## Finding the biaxial strain in the (001) plane that gives B2PN (P-4m2) the wanted maximum zone-centre phonon frequency without LO shift

Using VASP with r2SCAN, I searched for the biaxial strain in the (001) plane at which the maximum zone-centre phonon frequency without LO shift of B2PN (P-4m2) comes to 930.9 cm⁻¹, within 1.0 cm⁻¹. The settings we could run are -2.4, -1.6, -0.8 and 0 %. Nothing in between was computed.

Starting at 0 % gives 921.5 cm⁻¹.

The value from the first run is too low, and that run used the end setting of the range. So the only settings worth trying are on the opposite side. With -0.8 % the result is 931.2 cm⁻¹.

This one is inside the tolerance, and the search ends with two runs.